I looked for the biaxial strain in the (0001) plane at which the volume per atom of V2WMoS8 (P-6m2) comes to 17.05 Å³, within 0.04 Å³, using rev-vdW-DF2 in VASP. Settings other than -1.5, -0.75, 0, +0.75 and +1.5 % cannot be run.

The first setting is -0.75 %. The result is 17.27 Å³. The value so far is too high. Since stretching a crystal usually gives it more volume, the next run was -1.5 %, which gave 17.07 Å³. That is close enough to 17.05 Å³, so no further runs are needed.